The question is which of 9 crystals of the CsCl type has a lattice parameter a of 3.871 Å, within 0.010 Å. The lattice parameter a is calculated with PBEsol+D4 in GPAW, one candidate at a time.

Each candidate's mean atomic mass is known beforehand and listed here.

```
candidate  mean atomic mass (u)
NbRu                         97
PbTe                        167
TiAu                        122
AlIr                        110
AlPt                        111
InRh                        109
AlCu                         45
TaRu                        141
TiNi                         53
```

In earlier results for crystals of the CsCl type, the lattice parameter a was mostly larger where the mean atomic mass was higher. I took this as the guide for the search.

The first candidate is AlCu, with a lattice parameter a of 2.942 Å.

That is too low, so the next candidate has a higher mean atomic mass: PbTe, at 167 u. It gives 3.864 Å.

So this crystal is the one that was wanted, and no further candidates need to be checked.